## Which thickness of a film with (110) faces gives InP (zinc blende) the wanted minimum direct gap

Goal: a minimum direct gap of 1.304 eV for InP (zinc blende), within 0.040 eV, by choice of thickness of a film with (110) faces. The runs are done with PBEsol in GPAW 26.7.0. The calculations can be set up for the following settings and no others: 4.2, 8.3, 12.5 and 16.6 Å.

At 12.5 Å, the first calculation yields 1.079 eV.

Too low, but a single point does not tell the direction. The second run, at 8.3 Å, gives 1.278 eV. The value is close enough to the target, so the search ends after two runs.